### Screening crystals that contain manganese for a target volume per atom

Target: a volume per atom of 45.2 Å³, within 0.8 Å³, among 14 crystals that contain manganese. Candidates are calculated one at a time with r2SCAN in VASP. The table lists the mean atomic mass of each candidate, known beforehand.

| candidate | structure | mean atomic mass (u) |
|---|---|---|
| MnCo2Ni4PtB8 | Cm | 43.1 |
| Mn2CoGe | F-43m | 60.4 |
| Mn3TeO6 | R-3 | 38.8 |
| Mn2BeSeS2 | P3m1 | 43.7 |
| MnS | wurtzite | 43.5 |
| MnGaSe2I | P2/m | 81.9 |
| MnRuSn4 | I422 | 105.1 |
| Mn2GaAgSe4 | I-42m | 75.4 |
| Cs4MnNi3F12 | R-3m | 49.5 |
| MnPtSi | half-Heusler | 92.7 |
| Cs2MnTe2 | Ibam | 115.2 |
| Mn2ZnO4 | I4_1/a | 34.2 |
| MnFeH2O4 | Pmc2_1 | 22.1 |
| Mn3Sn | Fm-3m | 70.9 |

For crystals that contain manganese, earlier results indicate that mean atomic masses and volumes per atom mostly rise together. Candidates are chosen accordingly.

The search begins with Mn2BeSeS2, which gives 20.6 Å³. Below target. Cs2MnTe2, whose mean atomic mass is higher at 115.2 u, gives 44.8 Å³. This crystal is the one sought. Search complete.